Which of the crystals that contain copper reaches the wanted minimum direct gap

The question here is which of 8 crystals that contain copper has a minimum direct gap of 2.9 eV, within 0.1 eV. The minimum direct gap is calculated for one candidate at a time with PBE in CP2K. Before these calculations, the crystal structures had been relaxed with a different method, PBEsol.

Already known for every candidate, the mean atomic mass is given in the following table.

```
candidate   structure  mean atomic mass (u)
TiZnCu2S4         I-4                 46.07
Mg4GaCuO6        P2/m                 27.21
Cu2PbO2          C2/c                 73.26
VCu3S4          P-43m                 46.23
LiIn2CuSe4        I-4                 77.00
NaLi2CuO2        I4mm                 22.07
CuBS2           I-42d                 34.62
LiAl4Cu3O8         C2                 27.09
```

Among crystals that contain copper, earlier results show that those with a higher mean atomic mass mostly have a smaller minimum direct gap. This guides the choice of the next candidate.

For Cu2PbO2, the first crystal calculated, the minimum direct gap is 0.6 eV. Since the result lies below the target, a crystal with a lower mean atomic mass is taken next: NaLi2CuO2, at 22.07 u, which gives 2.9 eV. Since the result lies within the tolerance around the target of 2.9 eV, this crystal is the one sought, and the search is complete.